Finding a crystal with a set lattice parameter a among crystals of space group P3m1 that contain arsenic

Among 10 crystals of space group P3m1 that contain arsenic, we look for one with a lattice parameter a of 4.143 Å, within 0.010 Å. The lattice parameter a is calculated with vdW-DF-C09 in SIESTA 5.4.2 for one candidate after another. We start from the mean atomic mass of the candidates, known in advance and given in the following table.

| candidate | mean atomic mass (u) |
|---|---|
| Al3As2P | 43.6 |
| Al6AsP5 | 32.6 |
| Ga2In4Sb5As | 106.9 |
| AlGa3AsN3 | 44.1 |
| Ga2InSbAs2 | 87.6 |
| Ga6AsP5 | 54.0 |
| Ga2InAs3 | 79.8 |
| AlGa2SbAs2 | 73.0 |
| In6AsP5 | 76.6 |
| CdSiAsCl | 62.7 |

We let earlier results for crystals of space group P3m1 that contain arsenic guide the choice. In those, a higher mean atomic mass mostly came with a larger lattice parameter a. The search opens with Al6AsP5. Its lattice parameter a is 3.912 Å. Too low, then, and so the next candidate should have a higher mean atomic mass. We take Ga6AsP5 (54.0 u) and find 3.894 Å. Contrary to the rule of thumb, Ga6AsP5 took us further from the target. The mean atomic mass is evidently not the only factor, so we carry on. We fall short of the target, so the next candidate is In6AsP5, with a higher mean atomic mass of 76.6 u. Its result is 4.205 Å. By a straight-line estimate, we want a mean atomic mass of about 72.1 u. The remaining candidate closest to this is AlGa2SbAs2, at 73.0 u, and it gives 4.162 Å. Since we are above the target, we choose a crystal with a lower mean atomic mass. CdSiAsCl, at 62.7 u, gives 4.144 Å. This crystal meets the requirement, which completes the search.